Which strain along [1-100] under uniaxial stress gives PtSi5SnC5 (P3m1) the wanted volume per atom

Calculations with PET-OMat-S in UPET determine at which strain along [1-100] under uniaxial stress the volume per atom of PtSi5SnC5 (P3m1) reaches 12.66 Å³, to within 0.01 Å³. Only the settings 0, +0.8, +1.6 and +2.4 % can be computed.

The first run, at 0 %, gives 12.60 Å³.

So far the result is too low. Because stretching a crystal usually gives it more volume, the search moves to +0.8 %. The result there is 12.66 Å³.

The value falls within the tolerance, and no further runs are needed.